### Finding the biaxial strain in its plane that gives Bi2Te2Se (single layer) a chosen minimum direct gap

We want the minimum direct gap of Bi2Te2Se (single layer) to come to 1.07 eV, give or take 0.01 eV, by changing the biaxial strain in its plane. Each run is a calculation with LDA in FLEUR MaX-R8.1. The atomic positions and cell shapes come from an earlier relaxation with PBE. Only the following settings are available for runs: 0, +1, +2 and +3 %.

At 0 %, the starting point, the result is 1.10 eV. The result at the extreme setting exceeds the target, which leaves settings on a single side. Of these, +1 % is the next to run, and it returns 1.07 eV. The value falls within the tolerance, so no further runs are needed. In all, the search took two runs.